The task was to determine at which biaxial strain in the (001) plane CaSe (rock salt) has a band gap of 3.15 eV to within 0.01 eV. I answered it with HSE06@PBE runs in GPAW 26.7.0. The geometries come from a prior relaxation with PBEsol. The available settings are limited to -1, 0, +1 and +2 %, and I have no runs at any other value.

Starting point: 0 %, result 3.07 eV.

With the value too low and only one run done, I chose -1 % as a probe. It gave 3.02 eV.

From a straight line through the last two runs I expected the target near +1.6 %. The run at +2 %, the nearest setting, gave 3.15 eV.

The result lies within the tolerance of the target, so no further runs are needed.